# Finding the share of Te replaced by S that gives In2TeC (R3m) a chosen volume per atom

We look for the share of Te replaced by S at which the volume per atom of In2TeC (R3m) reaches 24.47 Å³, within 0.20 Å³, using revPBE+D3(BJ) in CP2K 2026.2. We can run at 0, 33.3, 66.7 and 100 % only.

We start at 100 % and obtain 20.75 Å³.

Because the first run already sat at one end of the range and came out too low, the search can only move to one side. With 33.3 %, the result is 23.37 Å³.

Next, a linear estimate: about 5 %. The nearest available setting is 0 %, and it gives 24.55 Å³.

That is close enough to the target of 24.47 Å³, and the search stops here.

The following table gives each run in turn, from first to last.

| share replaced (%) | volume per atom (Å³) |
|---|---|
| 100 | 20.75 |
| 33.3 | 23.37 |
| 0 | 24.55 |